For MoS2 (P6_3/mmc), I need the pressure that brings the minimum direct gap to 1.775 eV, within 0.004 eV. The runs use PBE+D3(BJ) in GPAW 26.7.0. My choice is limited to 0, 2, 4 and 8 GPa.

At 2 GPa the result is 1.722 eV. That is below the target. I cannot yet tell the direction, so I run 0 GPa as well. Result: 1.686 eV. Drawing a straight line through the last two results, I expect the target at about 4.9 GPa. At 4 GPa, the nearest setting, the result is 1.759 eV. Closer, not there yet. I continue to 8 GPa and get 1.773 eV. This is close enough to 1.775 eV. The search ends after four runs.

Below are all runs, in the order in which I ran them.

| pressure (GPa) | minimum direct gap (eV) |
|---|---|
| 2 | 1.722 |
| 0 | 1.686 |
| 4 | 1.759 |
| 8 | 1.773 |